A chosen maximum zone-centre phonon frequency without LO shift sought among crystals of three elements

Sought among 9 crystals of three elements: a maximum zone-centre phonon frequency without LO shift of 114 cm⁻¹, within 20 cm⁻¹. Candidates are calculated one at a time with r2SCAN in VASP. Each candidate's volume per atom is already known from earlier calculations:

| candidate | structure | volume per atom (Å³) |
|---|---|---|
| BaPd2As2 | P4/mmm | 22.258 |
| Ge2SeS | P4/mmm | 20.935 |
| Al3SbAs2 | Imm2 | 24.932 |
| KCdI3 | cubic perovskite | 41.995 |
| ScIn5N6 | P-4m2 | 15.462 |
| BaWO3 | cubic perovskite | 13.286 |
| ScIn3N4 | P3m1 | 15.334 |
| SrCuO2 | P4/mmm | 13.236 |
| CdSiP2 | I-42d | 21.229 |

Among crystals of three elements, those with a larger volume per atom have mostly had a lower maximum zone-centre phonon frequency without LO shift in earlier results, which guides the search.

First candidate: ScIn3N4, 626 cm⁻¹. Above the target, so a larger volume per atom is tried next. KCdI3, at 41.995 Å³, gives 115 cm⁻¹. Match found after two runs: this crystal meets 114 cm⁻¹ within tolerance.